Our target is a mean nearest-neighbour distance of 1.9173 Å for Ga3AlN4 (P-43m), with a tolerance of 0.0003 Å. The setting we vary is the strain along [111] under uniaxial stress, and each run uses PBEsol in VASP 6.6.1. The workflow can run calculations only at -1, -0.5, 0, +0.5 and +1 %.

We start at 0 % and obtain 1.9148 Å. The next run uses +1 %. It was chosen because the value so far is too low and because stretching a crystal usually moves its atoms apart. The result is 1.9179 Å.

The runs at 0 % and +1 % fall on either side of the target. At +0.5 %, which lies between them, the result is 1.9163 Å. The workflow stops here and reports that no setting reaches the target. The target of 1.9173 Å lies between the results of the adjacent settings +0.5 % and +1 %, and neither is within the tolerance. Of the two, +1 % is closer, giving 1.9179 Å. A linear estimate between them suggests about +0.81 %.